Using GPAW at the PBE level, we searched for the biaxial strain in the (110) plane giving WO3 (ReO3 type) a minimum direct gap of 1.482 eV, within 0.010 eV. We can carry out calculations at -3, -2, -1 and 0 %, and at no other settings.

We started at 0 %, which gives 1.624 eV. Starting from an extreme setting gave a value above the target. That leaves only the settings on one side, and -1 % comes next, at 1.571 eV. A straight line through the last two runs reaches the target at about -2.7 %. The nearest available setting is -3 %, which gives 1.390 eV. Drawing a straight line through the last two results suggests about -2.0 %. The nearest setting we can use is -2 %, giving 1.486 eV. This is close enough to 1.482 eV, and the search ends after four runs.

The full sequence of runs is set out below in the order in which they were made.

| strain (%) | minimum direct gap (eV) |
|---|---|
| 0 | 1.624 |
| -1 | 1.571 |
| -3 | 1.390 |
| -2 | 1.486 |